At what biaxial strain in the (001) plane does TeO2 (P4_32_12) reach a volume per atom of 15.531 Å³, to within 0.040 Å³? I run PET-OMat-S calculations in UPET to answer that. Keep in mind that the setup allows -1.6, -0.8, 0, +0.8 and +1.6 % and nothing else.

The first run, at +1.6 %, gives 16.186 Å³.

At this point the result is too high, and stretching a crystal usually gives it more volume. That points to +0.8 %, and the run there gives 15.969 Å³.

A straight line through the last two runs reaches the target at about −0.81 %. The nearest setting available is −0.8 %, and it gives 15.537 Å³.

That result is close enough to 15.531 Å³, and the search ends after three runs.